Selecting from crystals that contain lithium by minimum direct gap

We calculate the minimum direct gap of 9 crystals that contain lithium one after another, with HSE06 in VASP, until one lands within 0.20 eV of 5.68 eV. The geometries are those relaxed beforehand with PBEsol. The mean atomic mass of every candidate is already known:

| candidate | structure | mean atomic mass (u) |
|---|---|---|
| Li4ZrTiSi2O10 | P4mm | 21.28 |
| Li2ScRhO4 | P-3m1 | 28.22 |
| Li8HfO6 | R-3 | 22.00 |
| KLiTaNbO6 | R3 | 41.59 |
| BaLiAs | P-6m2 | 73.06 |
| LiTaO3 | R3c | 47.18 |
| CaLi2ZrS4 | Pc | 34.18 |
| Li2ClF | P4/mmm | 17.08 |
| Li2TiGeO5 | P4/nmm | 23.82 |

For crystals that contain lithium, earlier results link a higher mean atomic mass to a smaller minimum direct gap in most cases. The search uses this to pick candidates.

For LiTaO3, the first candidate, the calculation gives 5.37 eV. The result stays under the target. The next candidate, KLiTaNbO6, has a lower mean atomic mass (41.59 u) and gives 4.09 eV. The rule of thumb fails for KLiTaNbO6, whose result lies further from the target. Other factors than the mean atomic mass matter too. Since the value is too low, we choose Li2TiGeO5, whose mean atomic mass is lower at 23.82 u. Its result is 5.79 eV. The result matches the target of 5.68 eV within the tolerance. This is the crystal the search looks for.